The question for AlRh (CsCl type) is which pressure puts its Fermi velocity at 6.37 ×10⁵ m/s, allowing 0.02 ×10⁵ m/s either way. We find out with r2SCAN calculations in VASP 6.6.1. Calculations were possible only at 0, 3, 6 and 12 GPa.

The first run, at 0 GPa, gives 6.13 ×10⁵ m/s.

Our first run used the outermost setting there is, and the value it gave is too low. That leaves just one side to explore, so we move on to 6 GPa, which yields 6.36 ×10⁵ m/s.

With this result inside the tolerance, we can stop the search.